Here the search is over 14 crystals that contain silicon for a volume per atom of 16.24 Å³, allowing 0.50 Å³. The calculations are done one at a time with PBE in VASP 6.6.1.

The mean atomic mass is already known for every candidate, as listed below.

| candidate | mean atomic mass (u) |
|---|---|
| NiRu3Si2Ge (Pnma) | 70.1 |
| ZrHfSi2O8 (Pm) | 37.8 |
| Mn3OsSi3 (Pnma) | 62.8 |
| GaCuSi (P4/nmm) | 53.8 |
| ZrSi2SnO8 (P1) | 32.8 |
| Y3Ag3SiPb2 (P-62m) | 114.8 |
| Mn2SiGe (P2_1) | 52.6 |
| LaAlSi (I4_1md) | 64.7 |
| Hf3CoPd2Si3 (P2_1/m) | 99.1 |
| ZnSiO3 (Imm2) | 28.3 |
| TiPtRuSi2 (I-4m2) | 80.0 |
| Mg2ZnSiO5 (Cmme) | 24.7 |
| Mn2Ir2SiSn (Pmn2_1) | 106.9 |
| Ti3Mo3SiGe2 (P-62m) | 67.2 |

Earlier results show that, for crystals that contain silicon, those with a higher mean atomic mass mostly have a larger volume per atom. The choice of candidates follows this.

1. The first candidate, Mg2ZnSiO5, gives 10.82 Å³.
2. Since the result is too low, I moved to a crystal with a higher mean atomic mass, namely Mn3OsSi3 (62.8 u), which gives 13.58 Å³.
3. The linear estimate from the last two results is a mean atomic mass of roughly 99.5 u. Hf3CoPd2Si3, with 99.1 u, is the closest of those left, and its result is 15.65 Å³.
4. Drawing a straight line through the last two points, the target corresponds to a mean atomic mass near 109.4 u. The nearest remaining crystal is Mn2Ir2SiSn (106.9 u), which gives 15.81 Å³.

With 15.81 Å³, Mn2Ir2SiSn is within tolerance, and the search stops after four runs.